Goal: among 12 crystals of space group P4/mmm, find one whose density of states near the Fermi level is 1.237 states/eV per atom within 0.040 states/eV per atom. Calculations use PBEsol+SOC in FLEUR MaX-R8.1, one crystal at a time. Before the calculations, the structures were relaxed with r2SCAN.

Known values of the mean atomic mass for the candidates:

```
candidate  mean atomic mass (u)
Zr2TiIn                      86
MgZr2Ti                      64
TiAg3                        93
Al2SbAs                      63
Al3Mo                        44
TiGa3                        64
Pt3Ru                       172
GaPd5P                       90
Pt3Rh                       172
In2AsP                       84
TiTaAl6                      49
Al2SbP                       52
```

Earlier results show a trend for crystals of space group P4/mmm. A higher mean atomic mass usually comes with a higher density of states near the Fermi level. We choose candidates with this in mind.

We start with In2AsP, which gives 0.584 states/eV per atom. This is too low, so we pick a crystal with a higher mean atomic mass: Pt3Ru, at 172 u. It gives 1.247 states/eV per atom. That is the crystal we were after. The search ends.